# Finding the share of P replaced by As that gives MgGeP2 (I-42d) a target band gap

This work finds, by r2SCAN calculations with the unnamed plane-wave code, the share of P replaced by As for which the band gap of MgGeP2 (I-42d) equals 1.21 eV to within 0.03 eV. Within this study, simulations are restricted to 0, 25, 50, 75 and 100 %.

Starting from 50 %, the result is 1.59 eV. The value exceeds the target. Since a single run gives no direction, we try 100 % next, obtaining 1.22 eV. This lies within the tolerance of the target, so the search ends after two runs.